The density as a search criterion across crystals that contain zinc

This search covers 11 crystals that contain zinc. We seek a density of 5.321 g/cm³ within 0.100 g/cm³. Each candidate is calculated in turn with LDA in CP2K.

The known mean atomic masses of the candidates are as follows.

| candidate | structure | mean atomic mass (u) |
|---|---|---|
| ZnNiSn2 | P-3m1 | 90 |
| ZnGeO3 | R3c | 37 |
| ZnPbTe2 | P-6m2 | 132 |
| ZnGeAs2 | I-42d | 72 |
| ZnSnTeSe | P4/mmm | 98 |
| ZnSnP2 | P-4m2 | 62 |
| Mg2Zn | antifluorite | 38 |
| ZnGeO2 | P4mm | 43 |
| ZnCd2HgS4 | Pm | 77 |
| Mg2ZnC3N6 | C2/m | 20 |
| ZnCu3O4 | P4mm | 40 |

The choice follows a trend from earlier results for crystals that contain zinc: where the mean atomic mass is higher, the density is mostly higher.

The search begins with ZnCd2HgS4, which gives 5.603 g/cm³. This is too high, so a crystal with a lower mean atomic mass is next: ZnGeAs2, with 72 u. It gives 5.489 g/cm³. Too high, so a crystal with a lower mean atomic mass is tried: ZnSnP2, at 62 u, which gives 4.723 g/cm³. The search found no matching crystal. Judging by the results and the guiding rule, the wanted mean atomic mass lies between 62 u and 72 u. The untried candidates all fall outside these limits. Of the computed crystals, ZnGeAs2 came nearest, at 5.489 g/cm³.